# Finding a target mean nearest-neighbour distance among crystals of space group P2/c

Which of 12 crystals of space group P2/c has a mean nearest-neighbour distance of 2.55 Å, within 0.03 Å? We calculate the mean nearest-neighbour distance for one candidate at a time, with r2SCAN in the unnamed plane-wave code. We start from the mean atomic mass, which is known for all candidates:

| candidate | mean atomic mass (u) |
|---|---|
| CaCuAuSn2 | 108 |
| NbMoAs4 | 81 |
| LaTaO4 | 64 |
| TaAlO4 | 45 |
| NaInW2O8 | 53 |
| TaInO4 | 60 |
| NbBiO4 | 61 |
| TaGaO4 | 52 |
| NiWO4 | 51 |
| TiSiGe | 50 |
| ZnSnO3 | 46 |
| NbGaO4 | 38 |

Earlier results hold a useful hint for crystals of space group P2/c. Those with a higher mean atomic mass tend to have a larger mean nearest-neighbour distance. So the mean atomic mass guides the search.

1. First we calculate ZnSnO3. Its mean nearest-neighbour distance is 2.00 Å.
2. This is too low. So we pick a crystal with a higher mean atomic mass: NbMoAs4, with 81 u. It gives 2.57 Å.

The result is close enough to 2.55 Å, and the search stops here.